# Determination of the pressure at which GeSe (rock salt) attains a target mean nearest-neighbour distance

The aim is to find the pressure at which the mean nearest-neighbour distance of GeSe (rock salt) equals 2.747 Å to within 0.001 Å. Calculations were performed with LDA in CP2K 2026.2. Calculations are available only at 0, 0.5, 1 and 2 GPa.

The initial calculation at 0 GPa yields 2.760 Å. The result is too high. The side of the next step is fixed by the fact that pressure usually brings the atoms closer together, and the run at 1 GPa gave 2.747 Å. The deviation from the target of 2.747 Å is within the tolerance, and the search ends after two runs.